Which of 11 crystals of space group P3m1 that contain oxygen has a Debye temperature of 305 K, within 5 K? The Debye temperature is calculated with MACE-MPA-0 in MACE, one candidate at a time.

Below, the candidates are listed with their known mean atomic masses.

```
candidate  mean atomic mass (u)
MgZn2O3                   33.84
LuInO3                    67.56
ZnCdO2                    52.45
NdYO3                     56.23
Mg3Cd5O8                  47.68
Mg4SiSnO8                 26.57
MgZn4CuO6                 37.11
LiYSO                     35.98
CdCu5O6                   43.84
MnZnO2                    38.08
NbAlCO                    36.97
```

The choice is guided by a trend seen earlier for crystals of space group P3m1 that contain oxygen. Those with a higher mean atomic mass mostly show a lower Debye temperature. First calculated: Mg4SiSnO8, giving 367 K. Too high, so a higher mean atomic mass is wanted next. MnZnO2, with 38.08 u, gives 345 K. A linear estimate through the last two points gives a mean atomic mass of about 59.01 u. The remaining crystal closest to that is NdYO3, at 56.23 u. It comes out at 304 K. That is within tolerance: NdYO3 gives 304 K. The search is finished after three runs.